Searching crystals of space group P4/mmm for a target effective electron mass

This search goes through 9 crystals of space group P4/mmm until one reaches an effective electron mass of 0.433 mₑ within 0.007 mₑ. Calculations use PBE in FLEUR MaX-R8.1, one candidate at a time.

Known values of minimum direct gap from earlier calculations are collected here for all candidates.

```
candidate	minimum direct gap (eV)
Ag2ClF	2.19
YSc2InN4	0.34
Ba2InAgO4	1.46
Cs5ICl4	4.05
Li6BiAs	0.64
HfTiPb2O6	1.70
Ca2InAgO4	1.71
Sr2InAgO4	1.61
Rb5ICl4	3.85
```

The choice of candidate follows a trend seen in earlier results for crystals of space group P4/mmm: a larger minimum direct gap mostly comes with a larger effective electron mass.

The search begins with Ag2ClF, whose effective electron mass is 0.327 mₑ. Since the value is too low, we choose Rb5ICl4, whose minimum direct gap is larger at 3.85 eV. The result is 0.429 mₑ. It is the crystal that was looked for, found after two runs.